Our task is to find the strain along [1-100] under uniaxial stress that brings the density of Ga3AlAs4 (R3m) to 4.71 g/cm³, within 0.01 g/cm³. Each trial is a calculation with GFN1-xTB, run in tblite. Runs can only be made at 0, +1.5, +3 and +4.5 %.

We start at 0 %. The result is 4.75 g/cm³.

Here the result is too high. Since stretching a crystal usually lowers its density, we can tell where to look rather than guess. The next run uses +1.5 %, and it yields 4.71 g/cm³.

That is close enough to 4.71 g/cm³, and we can stop here.